To find a minimum direct gap of 2.258 eV, within 0.040 eV, among 8 crystals of space group Pmn2_1, I ran rVV10 calculations in the unnamed code for one candidate after another.

Listed here is the mean nearest-neighbour distance of each candidate, as obtained in earlier calculations.

| candidate | mean nearest-neighbour distance (Å) |
|---|---|
| Ge2SeS | 2.540 |
| WMoO6 | 1.791 |
| GeSnO2 | 2.034 |
| SnO | 2.167 |
| Sn2SeS | 2.747 |
| GeSnTe2 | 2.912 |
| AuHO2 | 1.406 |
| Ge2BrN | 2.200 |

Earlier results for crystals of space group Pmn2_1 show that those with a larger mean nearest-neighbour distance mostly have a smaller minimum direct gap, and this is used to guide the choice of candidates.

The calculation for Sn2SeS, the first candidate, gives 0.972 eV. Since the result is below the target, I chose a crystal with a smaller mean nearest-neighbour distance, namely WMoO6 (1.791 Å), which gave 2.236 eV. This crystal is therefore the one that was sought.